### Search over biaxial strain in the (001) plane for a target bulk modulus of ZnTe (zinc blende)

This section finds the biaxial strain in the (001) plane giving ZnTe (zinc blende) a bulk modulus of 54.4 GPa, within 0.4 GPa, using PBEsol calculations in Quantum ESPRESSO 7.5. No runs are provided outside the set -3.6, -2.4, -1.2 and 0 %.

A first calculation at −3.6 % gives 60.2 GPa. The search started at an end of the setting range. That run gave a value above the target, so the remaining candidates all lie on one side of it. −1.2 % is next and gives 54.5 GPa. This is within the tolerance, and the search ends.